### Search among crystals that contain gallium for a target Young's modulus

We have been working through 15 crystals that contain gallium to find one with a Young's modulus of 134 GPa, within 8 GPa, by calculating the Young's modulus of each candidate in turn with PET-OMAD-S in UPET.

The table below lists the mean nearest-neighbour distance of the candidates, taken from calculations carried out earlier.

| candidate | structure | mean nearest-neighbour distance (Å) |
|---|---|---|
| Ga2In2Sb3P | P-42m | 2.57 |
| AlGa7As5P3 | Pm | 2.39 |
| AlGaCu | Pmmm | 2.49 |
| AlGa5N6 | P3m1 | 1.93 |
| AlGaIn2Sb3As | Pm | 2.63 |
| Ga2CS | P3m1 | 2.07 |
| YGa5N6 | P2/m | 2.10 |
| GaInSbN | Pm | 2.16 |
| YAlGaN3 | P3m1 | 2.16 |
| Al2Ga3In5Sb10 | Pm | 2.71 |
| GaBAs2 | P-4m2 | 2.21 |
| AlGaIn3N5 | Cm | 1.99 |
| TaNbGa6 | C2/m | 2.67 |
| GaCuBTe4 | I-4 | 2.38 |
| AlGa2In2Sb5 | C222_1 | 2.69 |

Among crystals that contain gallium, a larger mean nearest-neighbour distance has generally gone together with a lower Young's modulus in earlier results, so the search was steered accordingly.

For AlGa7As5P3, the first candidate, the Young's modulus turned out to be 99 GPa. This is too low, so we turned next to a crystal with a smaller mean nearest-neighbour distance, namely GaInSbN, whose mean nearest-neighbour distance is 2.16 Å. It gave 37 GPa. Contrary to the trend we had relied on, GaInSbN moved the result away from the target, which tells us that more than the mean nearest-neighbour distance is at work. We went on with the search. As that fell short of the target, AlGa5N6 followed, a crystal with a smaller mean nearest-neighbour distance (1.93 Å), and it gave 263 GPa. A linear estimate from the latest two points places the target at a mean nearest-neighbour distance of about 2.06 Å, and Ga2CS, whose mean nearest-neighbour distance of 2.07 Å is closest among those left, gave 139 GPa. This is the crystal that was sought, so the search ended here after four runs.